You wanted to know at which biaxial strain in the (0001) plane ZnS (wurtzite) has an elastic constant C13 of 59 GPa, to within 1 GPa. I ran PBEsol in Quantum ESPRESSO at several settings to find out. Runs are possible at -3, -2, -1 and 0 % and at no setting in between.

At 0 %, the first result was 47 GPa. After the first result came back too low at an end of the range, the search could only go one way. −2 % was next in line and returned 54 GPa. From a linear estimate through the last two runs, the target should be at about −3.4 %. At −3 %, the nearest available setting, the result was 58 GPa. That was close enough, so the search ended after three runs.